This search covers 15 crystals that contain oxygen. The target is a Young's modulus of 186.4 GPa, within 10.0 GPa. r2SCAN calculations in the unnamed plane-wave code are run for one candidate at a time.

The formation energy of each candidate is known from earlier calculations. The values are listed below.

| candidate | structure | formation energy (eV/atom) |
|---|---|---|
| ZnCd5O6 | P31m | −1.248 |
| BaGeO3 | cubic perovskite | −2.307 |
| LaWO4 | Cmmm | −2.685 |
| BaSiO3 | cubic perovskite | −2.722 |
| LuWO4 | Cmmm | −2.820 |
| CdSbO3 | R3 | −1.344 |
| Y2CuO4 | I4/mmm | −2.958 |
| CdBiO3 | R3 | −1.150 |
| ScWO4 | Cmmm | −2.848 |
| Cd2BiSbO6 | R3 | −1.393 |
| GdSiO | R-3m | −2.294 |
| Zn2CdO3 | Cmc2_1 | −1.482 |
| SnO2 | fluorite | −1.589 |
| CeO2 | fluorite | −3.717 |
| BaTiO3 | cubic perovskite | −3.404 |

Earlier results for crystals that contain oxygen show that those with a higher formation energy mostly have a lower Young's modulus. This trend guides the choice of candidates.

The search begins with Zn2CdO3, which gives a Young's modulus of 87.5 GPa.

This is too low. A crystal with a lower formation energy is next: BaGeO3, with −2.307 eV/atom. It gives 297.0 GPa.

The target is estimated at a formation energy of about −1.871 eV/atom by a straight line through the last two points, and SnO2, with −1.589 eV/atom, is the closest remaining choice. It gives 186.0 GPa.

This matches the target of 186.4 GPa within the tolerance. It is the crystal that was sought.